To find which of 12 crystals of two elements reaches a density of 12.10 g/cm³ within 0.30 g/cm³, the candidates are calculated one by one with MS-B86bl in VASP.

The mean atomic mass is already known for every candidate and is listed below.

```
candidate     structure  mean atomic mass (u)
Ta3Cu4           I4/mmm                   114
Al2Pd             P-62m                    53
TiO2             rutile                    27
Zr3In            I4/mmm                    97
TaSi               Pnma                   105
TiN         zinc blende                    31
In2Cu            I4/mcm                    98
Zn2Sn      antifluorite                    83
TiW               Fd-3m                   116
TiSi2              Fddd                    35
GeN2               Pa-3                    34
GaP           NiAs type                    50
```

Among crystals of two elements, a higher mean atomic mass has mostly gone with a higher density in earlier results, and the choice of candidates follows this.

Starting with TiN, the calculation gives 4.21 g/cm³. To bring the value up, the next candidate is TiW, whose mean atomic mass is higher at 116 u. The result is 12.03 g/cm³. Since the result is close enough to the target of 12.10 g/cm³, this is the crystal sought, found after two runs.